Using PBE in the unnamed plane-wave code, we calculate the surface energy of 9 films with (110) faces that contain tellurium one after another until one reaches 0.201 J/m² within 0.010 J/m². Earlier calculations report the mean nearest-neighbour distance of all candidates, and the table below summarises these values.

| candidate | crystal structure | film | mean nearest-neighbour distance (Å) |
|---|---|---|---|
| ZnTe(110) | zinc blende | 8.7 Å | 2.625 |
| Sb4Te3Se3(110) | C2/m | 14.0 Å | 2.753 |
| Sn4PbTe4Se(110) | I4mm | 9.6 Å | 2.981 |
| CdTe(110) | zinc blende | 9.4 Å | 2.813 |
| ZrGeTe4(110) | Cmc2_1 | 7.7 Å | 2.735 |
| ReMoTe2S2(110) | Imm2 | 5.1 Å | 2.483 |
| SnPb3Te3Se(110) | P4/mmm | 9.7 Å | 3.109 |
| Pb6Te2SeS3(110) | P2/m | 3.8 Å | 2.767 |
| In2TeSe(110) | P4/mmm | 15.3 Å | 2.962 |

The choice follows a trend from earlier results for films with (110) faces that contain tellurium: those with a larger mean nearest-neighbour distance mostly show a lower surface energy.

Starting with ReMoTe2S2(110), we find a surface energy of 0.446 J/m². This is too high, so we turn to a crystal with a larger mean nearest-neighbour distance: CdTe(110), with 2.813 Å, gives 0.197 J/m². This crystal is the one sought, and the search ends.